We searched for the biaxial strain in the (11-20) plane that brought the volume per atom of BaSr2Ti3O9 (P-3m1) to 12.575 Å³, within 0.030 Å³, using SevenNet-0 calculations performed with SevenNet. The grid of settings comprised -1, 0, +1 and +2 % only.

A first calculation was made at -1 % and gave 12.393 Å³. The value obtained so far was too low. Since stretching a crystal usually gives it more volume, the next run used +1 %, which gave 12.730 Å³. A linear estimate from the last two runs placed the target near +0.1 %, so the next run was made at 0 %, the closest available setting. It gave 12.561 Å³. The value was within the tolerance, and the search was complete after three runs.